Adjustment of pressure to reach a set volume per atom for MgAgAuSn (F-43m)

This search determined the pressure at which the volume per atom of MgAgAuSn (F-43m) equalled 19.64 Å³ within 0.05 Å³, using SevenNet-0 in SevenNet 0.13.0. Only the settings 0, 1.5, 3 and 4.5 GPa were open to calculation.

A first calculation at 0 GPa yielded 20.02 Å³. 3 GPa was tried next and gave 19.25 Å³. It had been chosen because the value was too high and because pressure lowers the volume per atom. From the last two runs, a linear estimate placed the target at roughly 1.5 GPa. The nearest setting available was 1.5 GPa, which gave 19.61 Å³. This met the tolerance, and the search stopped after three runs.